## Search among crystals of space group P3m1 for a given elastic constant C11

Among 14 crystals of space group P3m1, which one reaches an elastic constant C11 of 75.49 GPa within 4.00 GPa? PBEsol calculations in VASP 6.6.1 test one candidate at a time.

From earlier calculations, the candidates have the following values of mean nearest-neighbour distance:

| candidate | mean nearest-neighbour distance (Å) |
|---|---|
| CdAu3Pb | 2.82 |
| Al3Ga3AsP5 | 2.37 |
| Zn2HgS3 | 2.37 |
| GaAuPdSn | 2.65 |
| Si7C | 2.18 |
| Ga2InP3 | 2.38 |
| MgCdS2 | 2.47 |
| Ca2BiI | 3.11 |
| Al4SbAs3 | 2.49 |
| MgCdTeSe | 2.64 |
| ScAl2GaN4 | 1.93 |
| HgPdS2 | 2.46 |
| Al3As2P | 2.41 |
| Al2Ga2SbAs3 | 2.48 |

The search is guided by a trend seen in earlier results for crystals of space group P3m1: where the mean nearest-neighbour distance is larger, the elastic constant C11 is mostly lower. The search starts with ScAl2GaN4, which gives 311.41 GPa. Since the value lies above the target, CdAu3Pb is chosen next for its larger mean nearest-neighbour distance of 2.82 Å. It yields 112.85 GPa. A straight line through the two latest results gives about 2.99 Å for the mean nearest-neighbour distance. The nearest candidate left, Ca2BiI at 3.11 Å, gives 40.66 GPa. The search ends without a match. From the results so far and the rule that guided the search, the wanted crystal should have a mean nearest-neighbour distance between 2.82 Å and 3.11 Å, yet no untried candidate falls in that range. The closest result was 40.66 GPa, for Ca2BiI.